**A search over biaxial strain in the (0001) plane for a target strain normal to the plane of Ta3NbV2N6 (P321)**

We determine the biaxial strain in the (0001) plane for which the strain normal to the plane of Ta3NbV2N6 (P321) equals -0.4 % within 0.1 %, and we do so by running PBEsol calculations in VASP. Our runs are limited to the settings -1.6, -0.8, +0.8 and +1.6 %.

The search starts at -0.8 %, where the result is 0.4 %.

The current value is too high, and a crystal that is stretched in a plane usually gets thinner across it. The next setting is therefore +0.8 %. It returns -0.4 %.

The search stops here, with two runs in total, because this value matches -0.4 % closely enough.